Tuning the mean nearest-neighbour distance of ZrHfSe2S2 (single layer) by biaxial strain in its plane

The mean nearest-neighbour distance of ZrHfSe2S2 (single layer) should reach 2.592 Å within 0.001 Å. The biaxial strain in its plane is varied to find the point. Method: PBEsol, program: CP2K 2026.2. The available settings are 0, +1, +2 and +3 %. No others can be run.

The first run is at 0 %. It gives 2.577 Å. The value so far is too low. It is known that stretching a crystal usually moves its atoms apart. So the next setting is +2 %. It gives 2.592 Å. The target was 2.592 Å. This result is within the tolerance. No further runs are needed.